This memo tracks a search over 14 crystals that contain lanthanum. Target elastic constant C44: 55.02 GPa, within 2.00 GPa. Runs use MACE-MPA-0 in MACE, one crystal at a time.

From earlier calculations, the mean nearest-neighbour distance of every candidate is known. It is listed below.

| candidate | mean nearest-neighbour distance (Å) |
|---|---|
| La2O3 (P-3m1) | 2.44 |
| CaLa2HfZn4 (R-3m) | 3.02 |
| LaRu2SbO6 (R3) | 2.11 |
| LaGaGe (P-6m2) | 2.76 |
| LaMg2SbO6 (R-3) | 2.07 |
| LaB6 (Pm-3m) | 1.87 |
| Ca2LaRuO6 (R-3) | 2.10 |
| La2CoNiTe6 (R-3) | 2.79 |
| La2Si3N4O3 (P-42_1m) | 1.82 |
| LaCeTeO2 (I4mm) | 2.60 |
| LaAs (rock salt) | 3.10 |
| LaCd2Ge2 (P-3m1) | 2.85 |
| LaRu3As2 (P6/mmm) | 2.63 |
| LaCeCu2Sn2 (P-3m1) | 2.87 |

In earlier results for crystals that contain lanthanum, mean nearest-neighbour distance and elastic constant C44 mostly move in opposite directions. A larger mean nearest-neighbour distance points to a lower elastic constant C44. The next candidate is picked on that basis.

1. The first run is on LaCeCu2Sn2. It gives 43.76 GPa.
2. Too low. We choose LaRu3As2, with a smaller mean nearest-neighbour distance of 2.63 Å. It gives 65.08 GPa.
3. A straight line through the last two results puts the target at a mean nearest-neighbour distance of about 2.74 Å. Of those left, LaGaGe comes nearest (2.76 Å). It gives 55.17 GPa.

This is the crystal in question, and the search is done.